### On the biaxial strain in the (0001) plane required for a given volume per atom of Ni5AuSn6 (R-3)

The aim is to find the biaxial strain in the (0001) plane at which the volume per atom of Ni5AuSn6 (R-3) equals 17.34 Å³, within a tolerance of 0.02 Å³. The calculations use PBEsol in Quantum ESPRESSO 7.5. The set of settings at which calculations were possible is limited to -2.25, -1.5, -0.75 and 0 %.

A first run is made at 0 %, giving 17.60 Å³. Given that the present result is too high, and given that stretching a crystal usually gives it more volume, the appropriate next setting is −0.75 %. It gives 17.46 Å³. A straight line through the preceding two runs meets the target at approximately −1.39 %. Since −1.5 % is the nearest setting available, the calculation is made there, giving 17.34 Å³. With this result inside the tolerance, the search is complete after three runs.